# Selecting from films that contain silicon by electron affinity

The task is to find, among 11 films that contain silicon, a crystal with an electron affinity of 3.37 eV within 0.08 eV. We use PBE in GPAW and treat the candidates one by one. A relaxation with PBEsol precedes these calculations and fixes the crystal structures.

For each candidate, the band gap is already known from previous calculations. The table collects these values.

\begin{tabular}{lrrr}
\hline
candidate & crystal structure & film & band gap (eV) \\
\hline
Si2GeSnC2(11-20) & P3m1 & 7.0 Å & 0.15 \\
In2SiSnO7(010) & Cm & 13.3 Å & 1.95 \\
Si3Ge2C(11-20) & P3m1 & 3.6 Å & 0.52 \\
Mg5Si5Bi2As8(11-20) & – & 10 Å, Bi at the surface & 0.26 \\
Si3GeSn2(100) & Imm2 & 6.2 Å, H-capped & 1.12 \\
MgSiP2(010) & Pna2\_1 & 12.1 Å & 1.69 \\
Mg2HgSi3N6(110) & – & 10 Å, Hg at the surface & 2.15 \\
SiSn(110) & zinc blende & 12.7 Å, H-capped & 0.96 \\
Y2Si3N4O3(100) & P-42\_1m & 3.8 Å & 2.57 \\
Si5Sn(11-20) & P3m1 & 4.0 Å, H-capped & 2.16 \\
ZnSiO3(100) & C2/m & 11.8 Å & 1.56 \\
\hline
\end{tabular}

The choice of the next candidate follows a trend seen in earlier results for films that contain silicon: a larger band gap mostly comes with a smaller electron affinity.

We take MgSiP2(010) first and obtain an electron affinity of 3.93 eV. This result is too high, so we turn to a crystal with a larger band gap: Mg2HgSi3N6(110), whose band gap is 2.15 eV. It gives 3.41 eV. Here the result agrees with the target of 3.37 eV, which identifies this crystal as the one sought.